**What biaxial strain in the (0001) plane brings the band gap of ScInN2 (P3m1) to a target value**

At what biaxial strain in the (0001) plane does ScInN2 (P3m1) get a band gap of 3.019 eV, within 0.010 eV? Calculations with PBE0 in VASP answer that. All calculations start from structures already relaxed with PBEsol. Runs were only possible at -1, 0, +1 and +2 %, so the answer is limited to those points.

Starting at 0 %, the result is 3.203 eV. Since the value is too high and a single point gives no direction, I tried +2 % next, which gives 3.018 eV. Close enough: the result is within tolerance, and two runs were needed in total. By interpolation between the runs, the setting for exactly 3.019 eV is near +1.99 %.